The aim is to find the strain along [110] under uniaxial stress at which AlP (zinc blende) has a volume per atom of 20.198 Å³ within 0.020 Å³, using LDA calculations in GPAW. Runs are available only at 0, +1.2, +2.4 and +3.6 %.

The search starts at +2.4 %, where the value is 20.300 Å³. Because stretching a crystal usually gives it more volume, a value that is too high calls for a move toward +1.2 %. That run gives 20.197 Å³. This meets the target of 20.198 Å³ within the allowed deviation. No further runs are needed. By interpolation between runs, a value of exactly 20.198 Å³ corresponds to about +1.21 %.